At which biaxial strain in the (010) plane does the minimum direct gap of ZrO2 (P2_1/c) come to 3.893 eV, to within 0.010 eV? Calculations with LDA in VASP 6.6.1 are used to find out. Settings other than -2.25, -1.5, -0.75 and 0 % cannot be run.

A first calculation at -0.75 % yields 3.699 eV. Too low. With a single point the direction is undetermined, so -2.25 % is tried next and gives 3.890 eV. This is within the tolerance, and the search ends.